This search concerned the biaxial strain in the (001) plane needed for ScAlGa6O12 (P1) to reach a density of 5.311 g/cm³, within 0.008 g/cm³. The density was calculated with PET-MAD-S 1.6, using UPET. The calculations were restricted to the settings -0.75, 0, +0.75 and +1.5 %, and no other values were accessible.

The first value obtained, at −0.75 %, was 5.362 g/cm³. Because stretching a crystal usually lowers its density, and the value obtained so far was too high, the appropriate next setting was +0.75 %. It gave 5.260 g/cm³. Drawing a straight line through the last two results placed the target near 0.00 %. The closest setting available was 0 %, and it gave 5.312 g/cm³. This met the target within the tolerance, which concluded the search.